Using PBEsol in GPAW, we searched for the biaxial strain in the (001) plane at which the minimum direct gap of HfTi3O8 (Cm) equalled 3.168 eV within 0.020 eV. Calculations were limited to the settings -3.6, -2.4, -1.2 and 0 %.

The search started with a run at -2.4 %, which gave 3.212 eV. Too high, but one run alone did not reveal which way to move. A run at 0 % followed and gave 3.025 eV.

Since the results at -2.4 % and 0 % bracketed the target, we tried -1.2 %, which lies between them, and obtained 3.119 eV. We found that the target of 3.168 eV fell between the results for -2.4 % and -1.2 %, which were adjacent settings. Neither was within the tolerance. The best available setting was therefore -2.4 %, with 3.212 eV, and a straight line between the two results suggested about -1.8 %.

Each of the runs above appears in the table below, listed in the order of calculation.

| strain (%) | minimum direct gap (eV) |
|---|---|
| -2.4 | 3.212 |
| 0 | 3.025 |
| -1.2 | 3.119 |